## Finding the strain along [001] under uniaxial stress that gives ScInN2 (P4/mmm) the wanted maximum zone-centre phonon frequency without LO shift

For ScInN2 (P4/mmm), I searched for the strain along [001] under uniaxial stress that gives a maximum zone-centre phonon frequency without LO shift of 482 cm⁻¹, within 2 cm⁻¹. The runs used r2SCAN in the unnamed plane-wave code. The runs are limited to 0, +1, +2 and +3 %.

I started at 0 %. That gives 528 cm⁻¹. My first run sat at the very end of the available settings. Its value came out too high. So the search can only move in one direction. I ran +1 % next. The result is 511 cm⁻¹. A linear estimate through the last two runs points to about +2.7 %. +3 % is the nearest setting available, and it gives 481 cm⁻¹. That is within the tolerance, so the search stops here.